**Finding the share of Se replaced by S that gives ZrCdAu6Se6 (R3) a chosen density**

Which share of Se replaced by S gives ZrCdAu6Se6 (R3) a density of 8.53 g/cm³? The tolerance is 0.10 g/cm³. Runs with PBEsol in VASP 6.6.1 settle this. Each run must use one of the settings 0, 33.3, 50, 83.3 and 100 %.

At 83.3 % the result is 8.29 g/cm³. This is too low. One run does not show which way to go. A second run at 100 % gives 8.02 g/cm³. The value moved away from the target. A run at 33.3 %, on the other side, is made next. Its result is 8.93 g/cm³. By a linear estimate, the target lies near 63 %. The next run uses 50 %, which is nearest. It gives 8.85 g/cm³. Between 50 % and 83.3 % there is no further setting. Their results enclose the target of 8.53 g/cm³. Each misses the tolerance. The best available result is 8.29 g/cm³, from 83.3 %. Interpolating linearly gives about 69 % for the target.

The following table records each run described above, from first to last.

| share replaced (%) | density (g/cm³) |
|---|---|
| 83.3 | 8.29 |
| 100 | 8.02 |
| 33.3 | 8.93 |
| 50 | 8.85 |